For Sc2GeTe3Se (Imm2) I look for the strain along [001] under uniaxial stress at which the volume per atom comes to 26.395 Å³, within 0.020 Å³, using PBEsol calculations in Quantum ESPRESSO. Keep in mind that the only settings I am able to compute are -0.75, 0, +0.75 and +1.5 %.

I begin at +1.5 %, which gives 26.872 Å³. Since the value is too high and stretching a crystal usually gives it more volume, I shift to 0 %. The result there is 26.560 Å³. From a straight line through the two latest points I estimate about -0.79 %. So I run at -0.75 %, the nearest setting available, and find 26.405 Å³. That meets the target 26.395 Å³ within the tolerance, and I stop.